Which of 14 crystals that contain gallium has a Young's modulus of 45.1 GPa, within 3.0 GPa? I calculate the Young's modulus with rVV10 in the unnamed code, one candidate at a time. From earlier calculations I already know the volume per atom of each candidate:

```
candidate,structure,volume per atom (Å³)
Ga2CoS4,P-3m1,19.7
AlGa2InO6,Cm,11.5
Ga4SeS3,Cm,23.2
Ga4Te3Se,Pm,30.2
Ga2TeSe2,R-3m,24.8
ZnAlGaSiAs4,I-4,23.2
MgGa2Se4,R-3m,25.1
GaSe,R3m,25.6
TiGaCl6,R3,23.9
GaAsP2Te6,R3,31.2
GaInSeS,P-6m2,26.5
MnGa2S4,P-3m1,21.3
Ga2S5,C2/m,22.0
GaGeTe3,P-31m,31.0
```

Among crystals that contain gallium, a larger volume per atom mostly goes with a lower Young's modulus, as earlier results show. This tells me which candidate to try.

1. My first calculation is for ZnAlGaSiAs4, and it gives 99.1 GPa.
2. Since the value is too high, I choose a crystal with a larger volume per atom, namely GaAsP2Te6 at 31.2 Å³. Its result is 28.0 GPa.
3. Fitting a straight line through the two latest results, I estimate a volume per atom of about 29.3 Å³. No remaining crystal is closer than Ga4Te3Se, with 30.2 Å³, which gives 37.9 GPa.
4. To bring the value up, I go to a crystal with a smaller volume per atom: GaInSeS (26.5 Å³). It gives 40.8 GPa.
5. The result lies below the target. Next I take GaSe, with a smaller volume per atom of 25.6 Å³, and obtain 45.0 GPa.

With this crystal I have found the one with 45.1 GPa, after five runs in all.